## Screening crystals of space group R-3m for a target effective electron mass

Here we look for a crystal among 9 crystals of space group R-3m with an effective electron mass of 0.273 mₑ, within 0.010 mₑ, calculating the effective electron mass with LDA in GPAW 26.7.0 candidate by candidate. The structures used here come from an earlier relaxation with r2SCAN.

For each candidate, the minimum direct gap is known from earlier calculations:

```
candidate    minimum direct gap (eV)
CsLaS2                          2.48
Sn2SeO3                         1.58
HfZnN2                          2.56
YAgO2                           3.04
LiTaN2                          1.86
SrMgTe2                         1.81
K2SrC2O6                        3.67
RbTaN2                          1.64
Ca3LiMgB3N6                     2.59
```

In earlier results for crystals of space group R-3m, the ones with a larger minimum direct gap mostly had a larger effective electron mass as well. This serves as a guide for the search.

The first crystal calculated is SrMgTe2. Its effective electron mass is 0.309 mₑ. Too high. Moving to a smaller minimum direct gap, the next choice is RbTaN2 (1.64 eV), which yields 0.433 mₑ. With RbTaN2, the result went the wrong way. The minimum direct gap alone does not decide the outcome, and the search carries on. Since the result is above the target, a crystal with a smaller minimum direct gap comes next. Sn2SeO3, at 1.58 eV, gives 0.266 mₑ. This crystal is within the tolerance, and the search is complete.